Runs with GLLB-SC in GPAW 26.7.0 determine at which strain along [001] under uniaxial stress the effective electron mass of Ta2O5 (Pmmn) equals 0.559 mₑ, within 0.008 mₑ. Before these calculations, we relax all crystal structures with PBEsol. We can run calculations only at -3, -1.5, 0, +1.5 and +3 %.

A first run at +1.5 % returns 0.615 mₑ. To find the direction after a result above the target, we run at +3 % and obtain 0.678 mₑ.

A straight line through the two latest results meets the target near +0.2 %, so the next run uses 0 % and returns 0.559 mₑ. This value falls within the tolerance, and the search concludes.

The runs described above appear below in the order in which they were carried out.

```json
[
  {"strain (%)": 1.5, "electron mass (mₑ)": 0.615},
  {"strain (%)": 3, "electron mass (mₑ)": 0.678},
  {"strain (%)": 0, "electron mass (mₑ)": 0.559}
]
```